The volume per atom of 9 crystals of space group P4/mmm is computed candidate by candidate at the PET-OMat-S level in UPET until a value of 19.952 Å³ within 0.400 Å³ is obtained. The candidates are listed below together with their known mean atomic masses.

| candidate | mean atomic mass (u) |
|---|---|
| ScHfAg2 | 109.8 |
| Mg6CdFeO8 | 27.6 |
| BaHfAl2O6 | 46.6 |
| Mn2AlCo4Ge | 55.7 |
| LaLuAl2O6 | 46.4 |
| Pb2TeS | 143.5 |
| AlRu2Mo3 | 86.2 |
| CoPt | 127.0 |
| Zn2GaCoN | 54.7 |

Candidates are selected on the basis that, for crystals of space group P4/mmm, earlier results mostly link a higher mean atomic mass with a larger volume per atom.

For AlRu2Mo3, chosen as the starting candidate, the volume per atom is found to be 14.937 Å³. A higher mean atomic mass is sought next because the value is too low, and ScHfAg2, with a mean atomic mass of 109.8 u, gives 20.059 Å³. This crystal is therefore the one sought, and the search was ended after two runs.